The target is a mean nearest-neighbour distance of 2.6812 Å, with a tolerance of 0.0400 Å, and the candidates are 10 crystals of space group P4_2/mnm. Their mean nearest-neighbour distance is calculated one by one with HSE06 in VASP 6.6.1. Each candidate's mean atomic mass is known from the outset and is listed below.

| candidate | mean atomic mass (u) |
|---|---|
| NaO | 19.49 |
| Ta2ZnO6 | 58.14 |
| In3Ru | 111.38 |
| KO | 27.55 |
| LiO | 11.47 |
| In3Os | 133.67 |
| MgC2 | 16.11 |
| CaC2 | 21.37 |
| ZnS | 48.72 |
| MgS | 28.18 |

Among crystals of space group P4_2/mnm, earlier results show that those with a higher mean atomic mass mostly also have a larger mean nearest-neighbour distance. This trend guided the choice of candidates.

The search begins with MgC2, for which the calculation gives 1.5472 Å.

Since the result lies below the target, the next candidate should have a higher mean atomic mass. This is In3Os, with 133.67 u, and its calculation gives 2.6698 Å.

This crystal is therefore the one that was sought, found after two runs.